At which biaxial strain in its plane does the mean nearest-neighbour distance of MgSn3O4 (single layer) come to 2.1146 Å, within 0.0010 Å? Calculations with PBE+D3(BJ) in VASP answer this. Results are available for -0.75, 0, +0.75 and +1.5 %, and nowhere in between.

The search opens with a run at -0.75 %, which gives 2.1011 Å. So far the result is too low, and stretching a crystal usually moves its atoms apart. This points to +0.75 % as the next setting. It gives 2.1152 Å. This is within the tolerance, so the search ends here.